Finding the biaxial strain in its plane that gives Bi3SbTe6 (single layer) the desired ionisation energy

The search described below seeks the biaxial strain in its plane at which Bi3SbTe6 (single layer) has an ionisation energy of 5.14 eV, within 0.03 eV, with every run done with HSE06 in VASP. Before these calculations, all structures were relaxed with PBEsol. Runs are available at -3, -1.5, 0, +1.5 and +3 % and at no other settings, which means the setting in question can only be one of these.

At 0 %, the first value obtained is 5.53 eV. Being too high, this value calls for a second run to settle the direction, made at +1.5 % and giving 5.62 eV. That step led in the wrong direction, and a run on the opposite side, at -1.5 %, yields 5.33 eV. A linear estimate from the last two results places the target near -3.5 %. The closest setting available is -3 %, where the value is 5.14 eV. After four runs, the setting -3 % gives 5.14 eV and thus meets the target of 5.14 eV.